At which strain along [001] under uniaxial stress does the mean nearest-neighbour distance of Na4LiBr5 (I4/mmm) come to 2.860 Å, within 0.002 Å? This is answered with PET-MAD-S 1.6 in UPET 0.3.1. Values can be obtained at -1, -0.5, 0, +0.5 and +1 %, but not in between.

The first setting is 0 %. It gives 2.871 Å. The result so far is too high. Since stretching a crystal usually moves its atoms apart, the next setting is -1 %. It gives 2.856 Å. A linear estimate from the last two runs puts the target near -0.73 %. The closest available setting is -0.5 %, which gives 2.865 Å. Between -1 % and -0.5 % there is no further setting. The target of 2.860 Å falls between their results, but neither lies within the tolerance. So the search stops here. The closer one is -1 %, giving 2.856 Å. A linear estimate places the target at about -0.78 %.